This search covers 12 crystals that contain aluminium. The aim is a Young's modulus of 75.6 GPa, with a tolerance of 5.0 GPa, and the Young's modulus is computed with SevenNet-l3i5 in SevenNet for one candidate at a time.

Previous calculations supply the formation energy of each candidate. They are summarised in the following table.

\begin{tabular}{lr}
\hline
candidate & formation energy (eV/atom) \\
\hline
Al3InSb2AsP (Cm) & -0.2836 \\
LuAl4In3O12 (R3) & -2.5024 \\
Al2NiRu (P2\_1) & -0.6333 \\
Al2SbP (P-4m2) & -0.3410 \\
CsAlSiO4 (Pnc2) & -2.7124 \\
LaLuAl2O6 (P-3m1) & -3.1808 \\
AlGaIn2Sb4 (R3m) & -0.1178 \\
InAlN2 (P3m1) & -0.5799 \\
KAlRu2O6 (Imm2) & -1.3646 \\
AlGaInAs3 (P3m1) & -0.3396 \\
Al2TlCuO4 (P-6m2) & -2.0116 \\
Al3Ga3Ni2Pt2 (Pm) & -0.6749 \\
\hline
\end{tabular}

Among crystals that contain aluminium, a higher formation energy has mostly gone together with a lower Young's modulus in earlier results. That trend helps decide which candidate to try next.

For the first candidate, Al2TlCuO4, the result is 152.5 GPa. The result is above the target, which points to a crystal with a higher formation energy. Next is InAlN2 (-0.5799 eV/atom), giving 179.6 GPa. Against the rule of thumb, InAlN2 takes us further from the target. Clearly the formation energy is not the only factor. Since the value is too high, we picked AlGaIn2Sb4, which has a higher formation energy of -0.1178 eV/atom. The result is 38.5 GPa. From a linear estimate through the last two points, the target corresponds to a formation energy near -0.2393 eV/atom. The closest candidate left is Al3InSb2AsP, at -0.2836 eV/atom, which yields 64.1 GPa. Since the value is too low, we picked Al2SbP, which has a lower formation energy of -0.3410 eV/atom. The result is 76.7 GPa. This crystal meets the target within the tolerance, so no further candidates were needed after five runs.